Searching crystals that contain nitrogen for a chosen density

The goal here is to find, among 9 crystals that contain nitrogen, a crystal with a density of 7.940 g/cm³, within 0.200 g/cm³. Each candidate is calculated separately with PBE in VASP 6.6.1.

Before the search begins, the mean atomic mass is known for every candidate. The table lists these values.

| candidate | mean atomic mass (u) |
|---|---|
| ZrAl3B3N (Pmm2) | 27 |
| Hf2AlN3 (P6_3mc) | 71 |
| SiN (Pmna) | 21 |
| MgGe3N (R3m) | 51 |
| YN (P6_3/mmc) | 51 |
| Sc2NF3 (P-6m2) | 27 |
| SiN (I4mm) | 21 |
| Ho2Sb2N (I4/mmm) | 117 |
| RhN (zinc blende) | 58 |

For crystals that contain nitrogen, a higher mean atomic mass has mostly gone together with a higher density in earlier results, and this helps us decide which candidate to try.

The search starts with MgGe3N, which gives 4.167 g/cm³.

Since the result is below the target, we look for a higher mean atomic mass. Ho2Sb2N, at 117 u, gives 7.888 g/cm³.

With a result this close to 7.940 g/cm³, this crystal is the answer, found after two runs.